In this example we search for a value of the strain along [0001] under uniaxial stress. At that value, the minimum direct gap of Li2TaCo3O8 (R-3m) should be 2.456 eV, give or take 0.004 eV. We use GLLB-SC in GPAW for every run. All structures had been relaxed in advance. That relaxation used PBEsol, a different method. Only the following settings can be chosen for a run: -2, -1, 0, +1 and +2 %.

Let us start with 0 %. The result is 2.439 eV.

The value falls short of the target. To learn which way to go, we need another point. At -1 % we obtain 2.458 eV. That is what we wanted. The target of 2.456 eV is reached within the tolerance, and the search ends after two runs.